Question: at what strain along [001] under uniaxial stress is the volume per atom of SrCuO2 (P4/mmm) equal to 13.06 Å³, within 0.02 Å³? Method: PBEsol calculations with VASP. The choice is limited to -1.5, -0.75, 0, +0.75 and +1.5 %, the only settings at which runs can be made.

The search begins at +0.75 %, which gives 13.09 Å³. Because stretching a crystal usually gives it more volume, a value that is too high points to -0.75 %. That run gives 12.94 Å³. Since the target falls between the runs at -0.75 % and +0.75 %, the next run is at 0 %, in between: 13.01 Å³. No setting hits the target. The neighbours 0 % and +0.75 % give results on either side of 13.06 Å³, but neither is within the tolerance. The closer one is +0.75 %, with 13.09 Å³. A straight line between the two reaches 13.06 Å³ at about +0.47 %.